I want to find, among 15 crystals that contain arsenic, one with a density of 6.6 g/cm³ within 0.1 g/cm³. Each candidate is calculated separately with PBE in VASP 6.6.1.

The table lists the mean atomic mass, which I already have for all candidates.

```
candidate,structure,mean atomic mass (u)
Y2ScAs3,P-6m2,74.6
As2Se,I4_1/amd,76.3
TaAs,I4_1md,127.9
SnAs2,fluorite,89.5
BiAsSe,P4/mmm,121.0
Ga3Sb2As,P6_3mc,87.9
AlIn2As3,Imm2,80.2
Al3Ga2As5,P1,59.5
BAs,wurtzite,42.9
Ga2BAs3,P2_1,62.5
Sc3Ga2As,P6_3/mmc,58.2
NaAsTe3,R-3c,96.1
Ga4Sb3As,P3m1,89.9
IrAs7,P6/mmm,89.6
Sb2As,R3m,106.1
```

Earlier results for crystals that contain arsenic show that those with a higher mean atomic mass mostly have a higher density. I use this to choose the next candidate.

I start with Ga3Sb2As, whose density comes out as 5.2 g/cm³. Too low. I move to a higher mean atomic mass and choose Sb2As (106.1 u), which gives 6.6 g/cm³. That matches the target of 6.6 g/cm³ within the tolerance, so I stop here.